**Selecting crystals that contain antimony by their effective electron mass**

We sought the crystal among 12 crystals that contain antimony whose effective electron mass is 0.65 mₑ, within 0.02 mₑ. The effective electron mass was calculated for one candidate at a time with r2SCAN in VASP 6.6.1.

The table below lists the band gap of each candidate, taken from earlier calculations.

| candidate | structure | band gap (eV) |
|---|---|---|
| CaSbAsO6 | P312 | 3.837 |
| AlBSbP | P3m1 | 0.868 |
| Cs2AgSbBr6 | Fm-3m | 1.105 |
| Ba2LaSbO6 | R-3 | 4.844 |
| AlGa4Sb2As3 | Cm | 0.683 |
| Ta4Fe4Bi3Sb | P-43m | 1.115 |
| K2NbSbO6 | Fm-3m | 2.841 |
| AlSbO4 | P3_121 | 3.430 |
| TaFeSb | half-Heusler | 1.081 |
| AlIn4Sb5 | I-4m2 | 0.364 |
| Al3Sb2As | Imm2 | 1.332 |
| RbMgSb | P4/nmm | 1.478 |

For crystals that contain antimony, earlier results indicate that the effective electron mass is mostly larger where the band gap is larger. The choice of candidates follows this trend.

The first calculation, for AlSbO4, gave 0.49 mₑ. With the result below the target, we turned to Ba2LaSbO6, whose band gap of 4.844 eV is larger. It yielded 0.66 mₑ. It is therefore the crystal that was looked for. The search required two runs.